Which strain along [001] under uniaxial stress gives SiO2 (C222_1) a transverse strain of -0.055 %, within 0.007 %? This is found by calculation, with PBE in ABINIT. The choice is restricted to -2, -1, +1 and +2 %.

Starting at -2 %, the value comes out at -0.090 %.
Since the first run sat at the edge of the available settings and its value was too low, the remaining settings all lie on one side. Of these, -1 % is tried next and gives -0.051 %.
This is close enough, and the search ends.
An interpolation between the runs gives about -1.10 % for exactly -0.055 %.